Target: a maximum atomic spin moment of 0.302 μB ± 0.006 μB for CoAs (Pnma). The setting varied is biaxial strain in the (001) plane, and each run is a PW91 calculation in SIESTA. Structures were taken as relaxed with PBE prior to the calculations reported here. The available settings are limited to -3, -1.5, 0, +1.5 and +3 %.

The first run, at 0 %, gives 0.257 μB. This is too low, and a single run does not show which direction to take, so a second run is made at −1.5 %. It gives 0.287 μB.

The direction was correct but the step too short. A run at −3 % returns 0.302 μB. The result falls within the tolerance, which completes the search.